This section determines the biaxial strain in the (100) plane at which ScAl2Ga2InN6 (Cm) attains a mean nearest-neighbour distance of 1.9506 Å, within 0.0004 Å, using r2SCAN calculations carried out in VASP 6.6.1. Calculations are available at -0.5, 0, +0.5 and +1 % and at no other settings.

We begin at −0.5 %, where the calculation yields 1.9419 Å. The value so far is too low. Since stretching a crystal usually moves its atoms apart, the next setting is +0.5 %, which gives 1.9476 Å.

Drawing a straight line through the two latest points, one expects the target at roughly +1.03 %. At +1 %, the nearest setting available, the calculation gives 1.9505 Å. This lies within the tolerance of the target, and the search ends after three runs.